Among 9 crystals that contain antimony, one with a transverse speed of sound of 2.868 km/s within 0.040 km/s is sought. PBEsol calculations in VASP 6.6.1, one candidate at a time.

Known mean atomic mass of each candidate:

```
candidate	structure	mean atomic mass (u)
CaAlSbO	P6_3mc	51.20
AlGa2SbP2	Cm	58.36
BaSrCa2Sb2O	Imm2	80.66
TlSbO3	R-3	74.83
Ga4Sb2AsP	P3m1	78.54
GaIn3Sb4	Pmm2	112.65
AlGa2InSb4	P-42m	96.04
TiRhSb	half-Heusler	90.85
Al2GaSb3	P3m1	81.49
```

Among crystals that contain antimony, those with a higher mean atomic mass have mostly had a lower transverse speed of sound in earlier results, which guides the search.

For GaIn3Sb4, the first candidate, transverse speed of sound is 1.956 km/s.

Since the result falls short, the next pick has a lower mean atomic mass: TlSbO3 at 74.83 u, yielding 1.685 km/s.

Against the rule of thumb, the result for TlSbO3 moved away from the target. Mean atomic mass alone does not decide it. Search continues. Since the result falls short, the next pick has a lower mean atomic mass: CaAlSbO at 51.20 u, yielding 2.872 km/s.

This crystal is the one looked for, and the search ends here.